### Locating the strain along [001] under uniaxial stress at which Al3Cu4 (I4/mmm) reached the desired mean nearest-neighbour distance

Calculations with PBEsol in VASP 6.6.1 were made to find at which strain along [001] under uniaxial stress the mean nearest-neighbour distance of Al3Cu4 (I4/mmm) would come to 2.5179 Å, with a tolerance of 0.0006 Å. Calculations could be performed at -1, -0.5, 0, +0.5 and +1 %, and at these settings alone.

Starting at -1 %, the calculation gave 2.5065 Å. The current result was too low. As stretching a crystal usually moves its atoms apart, the setting was moved to -0.5 %, where the value came out at 2.5110 Å.

The last two runs, joined by a straight line, pointed to about +0.27 %. The next run was therefore made at +0.5 %, the nearest setting available, and gave 2.5156 Å. By a linear estimate through the last two points, the target lay at about +1.00 %. At +1 %, the nearest setting that could be used, the result was 2.5178 Å. This lay within the tolerance of the target, and the search ended there after four runs.